Runs with r2SCAN in GPAW were carried out on CoSi2 (fluorite) to find the biaxial strain in the (001) plane that gives a volume per atom of 12.38 Å³, within 0.01 Å³. The runs are limited to -3, -2, -1 and 0 %, and no other settings can be calculated.

A first run was made at −2 %, giving 12.45 Å³. The value obtained so far is too high. Since stretching a crystal usually gives it more volume, the next run is made with −3 %, which gives 12.37 Å³. As the target is reached within the tolerance, the search is stopped. Two runs were made in all.